Searching crystals that contain aluminium for a chosen effective electron mass

Which of 9 crystals that contain aluminium has an effective electron mass of 0.55 mₑ, within 0.02 mₑ? We calculate the effective electron mass with PBEsol in VASP 6.6.1, one candidate at a time. The next table collects the minimum direct gap for each candidate, as found in earlier calculations.

| candidate | structure | minimum direct gap (eV) |
|---|---|---|
| Al5In3N8 | P3m1 | 0.39 |
| MgHfAl2O6 | Imm2 | 3.93 |
| Al3AsP2 | C222 | 1.36 |
| Y2AlInN4 | R3m | 1.27 |
| Al7Sb2As4P | R3m | 0.71 |
| MgHfAl2O6 | I-42m | 2.99 |
| YScAl4N6 | Cm | 2.69 |
| Y2ScAlN4 | P-42m | 0.85 |
| AlGa2BN4 | R3m | 2.87 |

Earlier results on crystals that contain aluminium point to a trend: where the minimum direct gap is larger, the effective electron mass is mostly larger. This trend guides the choice. We start with AlGa2BN4, whose effective electron mass comes out at 0.41 mₑ. Too low. A larger minimum direct gap should help, so we try MgHfAl2O6 (Imm2) (3.93 eV) and get 1.00 mₑ. Linear estimate: a minimum direct gap of about 3.12 eV. Among the remaining crystals, MgHfAl2O6 (I-42m) (2.99 eV) comes nearest, and its result is 0.68 mₑ. After three runs, we stop the search. The rule and the results point to a minimum direct gap between 2.87 eV and 2.99 eV, and no candidate we have not yet tried lies in that window. MgHfAl2O6 (I-42m) comes closest, with 0.68 mₑ.